We searched for the pressure at which the volume per atom of CsPbBr3 (cubic perovskite) equals 34.8 Å³ to within 0.3 Å³. All runs used PBEsol as implemented in GPAW. The calculations are limited to 0, 1.5, 3 and 4.5 GPa.

The first run, at 0 GPa, gave 40.3 Å³. So far the result is too high. It is known that pressure lowers the volume per atom. The search therefore moves to 3 GPa. There the value is 36.2 Å³.

Drawing a straight line through the last two results gives about 4.0 GPa for the target. The closest setting available, 4.5 GPa, gave 34.8 Å³. This meets the tolerance. In total, the search required three runs.